**The biaxial strain in the (001) plane needed for a given minimum direct gap of SnO2 (P4_2/mnm)**

The aim is a minimum direct gap of 2.67 eV for SnO2 (P4_2/mnm), within 0.02 eV, by changing the biaxial strain in the (001) plane. Each setting was calculated with HSE06@PBE, using GPAW. For the crystal structures, a relaxation with another method, PBEsol, was done first. One thing to be aware of is that the setting cannot be varied freely. Runs are possible at -1, 0, +1 and +2 % and at no other values.

I started at -1 %, which gives 2.83 eV. Starting at an extreme setting has a useful consequence here: the value was too high, so every remaining candidate lies on the same side. The next run used +1 % and returned 2.62 eV. The target lies between the results at -1 % and +1 %, so the next run is at 0 %, between the two. It gives 2.73 eV. No setting hits the target. The results for 0 % and +1 %, which are neighbours in the range, bracket 2.67 eV, but neither is within the tolerance. The closer of the two is +1 %, at 2.62 eV. A straight line between them reaches 2.67 eV at about +0.5 %.